**Finding the biaxial strain in the (110) plane that gives Fe2CoNi (P4/mmm) a chosen Fermi velocity**

The question is which biaxial strain in the (110) plane brings the Fermi velocity of Fe2CoNi (P4/mmm) to 2.429 ×10⁵ m/s, within 0.010 ×10⁵ m/s. Runs with PBEsol in VASP are used to find it. The search is restricted to -4.5, -3, -1.5 and 0 %, since runs are possible at these settings alone.

A first calculation is made at -3 %. It yields 2.494 ×10⁵ m/s. The value exceeds the target. A second setting, -1.5 %, is tried to see how the result responds. It gives 2.426 ×10⁵ m/s.

The run at -1.5 % gives 2.426 ×10⁵ m/s, which meets the target. In total, two runs were needed. Interpolation between the calculated points gives about -1.57 % for exactly 2.429 ×10⁵ m/s.